The aim is to find which of 9 crystals that contain tantalum has a density of states near the Fermi level of 0.39 states/eV per atom, within 0.01 states/eV per atom. The density of states near the Fermi level is calculated for one candidate at a time with LAK in VASP. Below, the table lists the mean atomic mass of each candidate, which is already known.

```
candidate         structure  mean atomic mass (u)
TaMoN2             P6_3/mmc                  76.2
Ba2TaRuO6            P4/mmm                  65.3
Ta5NbSb2              P-4m2                 155.1
Ta3MoN4               P-6m2                  86.9
TaO2                 rutile                  71.0
KTaS3      cubic perovskite                  63.2
TaAl                WC type                 104.0
TaWN                   P3m1                 126.3
TaB2                 P6/mmm                  67.5
```

The choice was guided by earlier results for crystals that contain tantalum, among which those with a higher mean atomic mass mostly also have a higher density of states near the Fermi level.

For the first candidate, TaB2, the result is 0.34 states/eV per atom. Because this is too low, we move to a higher mean atomic mass and calculate Ta3MoN4, whose mean atomic mass is 86.9 u. This gives 0.38 states/eV per atom. This is within the tolerance, and the search ended after two runs with this crystal.